The aim was to find the biaxial strain in the (0001) plane at which the minimum direct gap of ScAlN2 (P3m1) reached 3.243 eV, within 0.020 eV. This was done with LAK calculations in VASP. Runs were possible at -4.5, -3, -1.5 and 0 % and at no intermediate or further settings.

At 0 %, the first run gave 3.624 eV. Since the first run was at the limit of the range and gave too high a value, every remaining candidate lay on one side of it. The following run used −1.5 % and returned 3.494 eV.

A straight line through the last two runs reached the target at about −4.4 %. The nearest available setting was −4.5 %, which gave 3.229 eV. This was within the tolerance, and the search ended there.